In this example we had 8 crystals of two elements and wanted to find one with a volume per atom of 22.53 Å³, within 1.00 Å³. We calculated the volume per atom with PBEsol+SOC in VASP, one candidate at a time. We already had the mean atomic mass of all candidates, as shown in the table below.

```
candidate,structure,mean atomic mass (u)
SrTe,rock salt,107.61
NaI,rock salt,74.95
WC,rock salt,97.93
SrO,rock salt,51.81
PbI2,CdI2 type,153.67
CoO,zinc blende,37.47
TiOs,CsCl type,119.05
CdTe,zinc blende,120.00
```

Our choice was guided by earlier results for crystals of two elements. In those, a higher mean atomic mass had mostly come with a larger volume per atom. We began with NaI and obtained a volume per atom of 32.78 Å³. This was too high, so next we chose a crystal with a lower mean atomic mass: CoO, whose mean atomic mass is 37.47 u. It gave 10.28 Å³. We drew a straight line through the last two results. It reached the target at a mean atomic mass of about 57.88 u, so we took SrO, the closest remaining candidate at 51.81 u. It gave 16.90 Å³. This search did not find a crystal, and it is worth seeing why it stopped. The results so far, read through the search rule, placed the wanted mean atomic mass between 51.81 u and 74.95 u, and no untried candidate lay in that range. The closest one was SrO, with 16.90 Å³. In total the search took three runs.